# Searching over biaxial strain in the (001) plane for a target density in SrCoO3 (cubic perovskite)

The task is to find the biaxial strain in the (001) plane at which SrCoO3 (cubic perovskite) has a density of 6.03 g/cm³. A result within 0.01 g/cm³ counts. We use rSCAN in VASP 6.6.1. The available settings are -3, -2, -1 and 0 %. No values in between can be computed here.

Run one, at 0 %, gives 5.92 g/cm³. Physics tells us that stretching a crystal usually lowers its density. The value is too low, so we step to -2 %. The result is 5.99 g/cm³. From a straight line through the last two results, we expect the target near -3.1 %. The nearest setting on offer is -3 %. There we get 6.03 g/cm³. The result lies within the tolerance. The search is over after three runs.